Here the task is to find which biaxial strain in the (001) plane gives Zn3Te2S (C222) a volume per atom of 24.1 Å³, within 0.1 Å³, and PBEsol calculations in GPAW 26.7.0 do the work. What we have to work with is a fixed set of settings, namely -2.4, -1.2, 0, +1.2 and +2.4 %.

Our opening run at +2.4 % yields 25.1 Å³. The value so far is too high, and since stretching a crystal usually gives it more volume, the next setting to try is +1.2 %, which gives 24.9 Å³. A straight line through the last two runs reaches the target at about -3.6 %. The nearest setting we can use is -2.4 %, and it gives 24.1 Å³. That result is within the tolerance, and the search ends.

If you want the whole sequence at a glance, every run so far is in the table below, in the order it was made.

```
strain (%)  volume per atom (Å³)
2.4                         25.1
1.2                         24.9
-2.4                        24.1
```